Choosing the biaxial strain in the (111) plane that gives Ca3SbN (Pm-3m) a target band gap

At which biaxial strain in the (111) plane does Ca3SbN (Pm-3m) reach a band gap of 0.238 eV, within 0.007 eV? This is answered with PBE+D4 calculations in CP2K. Only the settings -3, -2, -1 and 0 % are available for calculation.

A first calculation at -1 % gives 0.291 eV. The value lies too high. To find which way to go, the next run is at 0 %, and it gives 0.338 eV.

Drawing a straight line through the last two runs gives about -2.1 %. At -2 %, the nearest available setting, the result is 0.242 eV. This result matches the target of 0.238 eV within the tolerance. The search ends here, after three runs.